The question here is which pressure brings the band gap of AlBiS3 (R3c) to 1.378 eV, within 0.005 eV. I ran PBE in FLEUR MaX-R8.1 to find it. The crystal structures were relaxed beforehand with PBEsol, not with the method used here. The available runs cover 0, 0.5, 1 and 1.5 GPa and nothing in between.

Starting at 0 GPa, I obtain 1.412 eV. My first run used a setting at one end of the available range, and the value came out too high. That left only the settings on one side. I ran 1 GPa next, and it gave 1.345 eV.

The linear estimate from the last two points is 0.51 GPa. I take 0.5 GPa as the nearest available setting. It gives 1.378 eV. This lies close enough to the target of 1.378 eV, and I stopped after three runs.